### A search of crystals that contain oxygen for a specified band gap

Which of 11 crystals that contain oxygen has a band gap of 1.10 eV, within 0.08 eV? We calculated the band gap with PBE+D4 in VASP, one candidate at a time. Structural relaxation had been carried out beforehand using PBE. The known values of the mean atomic mass for the candidates are given in the following table.

```
candidate	mean atomic mass (u)
Hg4B3SbO10 (Cm)	62.0
Mg2Zn2CdO5 (Cm)	37.2
Mg2ZnO3 (Immm)	27.0
AlPO4 (P2_1)	20.3
MgZnCd2O4 (Pm)	47.3
GaInO3 (Cm)	46.5
Zn4B3SbO10 (Cm)	32.0
MgZn5O6 (P3m1)	37.3
MgZn3CdO5 (Cm)	41.3
BiSbTe2O2 (Cmmm)	103.0
AlGaIn2O6 (P-6m2)	42.2
```

Earlier results for crystals that contain oxygen show that those with a higher mean atomic mass mostly have a smaller band gap. This trend was used to guide the choice among the candidates.

We began with AlGaIn2O6, for which the band gap is 1.66 eV. With the value above the target, the search moved to MgZnCd2O4, a crystal with a higher mean atomic mass (47.3 u), which gives 0.54 eV. A straight line through the two most recent results meets the target at a mean atomic mass near 44.8 u. The nearest remaining candidate, GaInO3 with 46.5 u, gives 1.15 eV. This crystal thus satisfies the target of 1.10 eV within the tolerance and is the one sought.